We seek, among 10 sheets that contain tungsten, a crystal with an in-plane Young's modulus of 97.97 N/m to within 2.00 N/m. Each candidate is calculated in turn with PET-OMat-S, using UPET 0.3.1.

The mean nearest-neighbour distance of each candidate is already known from earlier calculations and is listed in the following table.

```
candidate   mean nearest-neighbour distance (Å)
ZrW2MoSe8                                  2.57
NbWSeS3                                    2.46
WSeS                                       2.47
WTeS                                       2.52
NbWTe4                                     2.76
TiW2Te3Se3                                 2.62
WTeSe                                      2.62
WMoTe4                                     2.76
WTe2                                       2.74
WMoS4                                      2.41
```

Earlier results for sheets that contain tungsten show that those with a larger mean nearest-neighbour distance mostly have a lower in-plane Young's modulus. This guides the choice among the candidates.

Taking NbWTe4 as the first candidate, we obtain an in-plane Young's modulus of 47.91 N/m. As the last result is too low, we move to WSeS, whose mean nearest-neighbour distance is smaller at 2.47 Å, and obtain 116.89 N/m. Taking the last two results as lying on a straight line, one expects the target near a mean nearest-neighbour distance of 2.55 Å. We therefore calculate ZrW2MoSe8, whose mean nearest-neighbour distance of 2.57 Å is the closest left, and obtain 72.03 N/m. The last two results, read as a straight line, place the target at a mean nearest-neighbour distance of about 2.51 Å. This points to WTeS, the nearest of the remaining candidates at 2.52 Å, which gives 103.18 N/m. The search ends after four runs without a crystal that meets the requirement. Both the values obtained and the guiding rule indicate that a mean nearest-neighbour distance between 2.52 Å and 2.57 Å would be needed, yet no untried candidate has a mean nearest-neighbour distance in that range. Of the crystals examined, WTeS came nearest, with 103.18 N/m.